The aim is to find the biaxial strain in the (10-10) plane at which In3NiAg (P3m1) has a mean nearest-neighbour distance of 2.704 Å, to within 0.001 Å. Each run uses PET-MAD-S 1.6 in UPET 0.3.1. Runs can be performed at -0.5, 0, +0.5 and +1 % and at no other settings.

Run one is made at 0 % and gives 2.712 Å.

It is established that stretching a crystal usually moves its atoms apart. With the value so far too high, the search continues at −0.5 %. The result is 2.704 Å. This is within the tolerance, and the search ends.